Matching a required minimum direct gap within films that contain titanium

Of 11 films that contain titanium, which reaches a minimum direct gap of 1.0 eV, within 0.1 eV? Calculations with PBE in SIESTA 5.4.2 answer this, one candidate at a time.

The table gives the mean nearest-neighbour distance of every candidate from earlier calculations.

```
candidate          crystal structure                    film  mean nearest-neighbour distance (Å)
TiSnSe4(110)                    Imma                  10.6 Å                                 2.56
Ti3Se2O4(001)                      –  7 Å, Se at the surface                                 2.05
Ti3S2O4(001)                       –   7 Å, S at the surface                                 2.02
ZrTiO4(010)                     P2/c                  11.0 Å                                 1.93
TiS2(001)                      Fd-3m                   4.8 Å                                 2.30
MgTiNi2Bi2(11-20)                R3m                   4.3 Å                                 2.45
TiC(110)                 zinc blende                  14.9 Å                                 2.02
Zr3Ti2O10(100)                     –  9 Å, Ti at the surface                                 1.98
TiSnS4(110)                     Imma                   5.1 Å                                 2.38
HfTiO4(100)                   Pmn2_1                   3.9 Å                                 1.85
TiO2(001)                          –   7 Å, O at the surface                                 1.94
```

Among films that contain titanium, those with a larger mean nearest-neighbour distance have mostly had a smaller minimum direct gap in earlier results, and the search uses this.

Starting with Ti3Se2O4(001) gives a minimum direct gap of 0.6 eV.

The result lies below the target, so Zr3Ti2O10(100) is tried next, as its mean nearest-neighbour distance is smaller (1.98 Å). It gives 1.6 eV.

The value lies above the target, so Ti3S2O4(001) is chosen for its larger mean nearest-neighbour distance, 2.02 Å. It yields 1.1 eV.

That is close enough to the target, and this crystal is the one looked for.